Calculations with MACE-MPA-0 in MACE 0.3.16 serve to find the share of Zr replaced by Hf that brings the lattice parameter a of Zr3O (R-3c) to 5.6067 Å, to within 0.0060 Å. Calculations are available only at 0, 33.3, 50, 83.3 and 100 %, so the answer must be chosen from these settings.

Starting at 33.3 % gives 5.6691 Å. The value is above the target. As a single point gives no direction, the next run is at 50 %, which yields 5.6231 Å. Still short of the target, the search continues in the same direction at 83.3 %, which yields 5.5937 Å. The target of 5.6067 Å falls between the results for the neighbouring settings 50 % and 83.3 %, yet both miss it by more than the tolerance. The nearest result is 5.5937 Å for 83.3 %. Linear interpolation places the target at about 69 %.